Using GPAW with PBE, I determine which of 12 crystals that contain silicon has a minimum direct gap of 6.5 eV, to within 0.2 eV, by calculating one candidate after another. I took the crystal structures from a previous relaxation with r2SCAN. For every candidate I already have the mean atomic mass:

| candidate | structure | mean atomic mass (u) |
|---|---|---|
| Si14GeSn | P-42m | 36.5 |
| Si3CO8 | P3 | 18.7 |
| Zr2Hf4SiGeO16 | P-4m2 | 52.2 |
| Si3GeO8 | P-4m2 | 23.7 |
| Hf2SiGeO8 | Cmm2 | 48.8 |
| Si3SnO8 | P3 | 27.6 |
| Si3Ge | P3m1 | 39.2 |
| Al2SiO5 | P-1 | 20.3 |
| Ti2SiSnO8 | Pmmm | 30.9 |
| Si3Ge3N8 | Cc | 29.6 |
| Al2SiO5 | C2/c | 20.3 |
| Mg3Si2Ge2SnN8 | P1 | 31.6 |

I guide the choice by a trend seen in earlier results for crystals that contain silicon: those with a higher mean atomic mass mostly have a smaller minimum direct gap.

The first candidate is Mg3Si2Ge2SnN8, which gives 2.0 eV.

The value is below the target. I move to Si3CO8, whose mean atomic mass is lower (18.7 u), and obtain 6.4 eV.

That matches the target of 6.5 eV within the tolerance, and I stop after two runs.